We want to find the pressure at which Si4GeSnO12 (C2) has a lattice parameter a of 8.518 Å, to within 0.030 Å, using PET-OMat-S+D3(BJ) calculations in UPET. Calculations are available only at the following settings: 0, 2, 4 and 8 GPa.

We begin at 0 GPa and obtain 8.828 Å. The value so far is too high. Since pressure usually shortens the lattice parameters, the next setting to try is 4 GPa, which gives 8.504 Å. With that, the target is met within the tolerance, and the search ends. For reference, an interpolation between the runs gives about 3.83 GPa for exactly 8.518 Å.